The target is a mean nearest-neighbour distance of 2.672 Å, within 0.030 Å. The candidates are 10 crystals that contain tungsten. Each run uses PBE in CP2K 2026.2 on one candidate. The candidates and their known mean atomic mass are listed below.

| candidate | structure | mean atomic mass (u) |
|---|---|---|
| NbVW2Si4Ge4 | Pmmm | 76 |
| NbWO5 | Amm2 | 51 |
| W2C | Pbcn | 127 |
| V2WGe6 | C222 | 80 |
| WSi2 | I4/mmm | 80 |
| WMo | Imma | 140 |
| W3SO12 | Pmmm | 48 |
| NiW2 | I4/mmm | 142 |
| W2Mo2Si7Ge | Pm | 69 |
| Zn3WPb3Sb2O14 | P321 | 64 |

Among crystals that contain tungsten, a higher mean atomic mass mostly goes with a larger mean nearest-neighbour distance. The search uses this to pick candidates.

The first candidate is V2WGe6. Its mean nearest-neighbour distance comes out as 2.615 Å. This result is too low. A crystal with a higher mean atomic mass is therefore next. This is W2C, with a mean atomic mass of 127 u. It gives 2.105 Å. For W2C, the value went the wrong way. The mean atomic mass alone does not decide the outcome. The search continues. Since the value is too low, NiW2 is chosen next for its higher mean atomic mass of 142 u. It yields 2.669 Å. The target of 2.672 Å is reached within the tolerance. This crystal is the answer, found after three runs.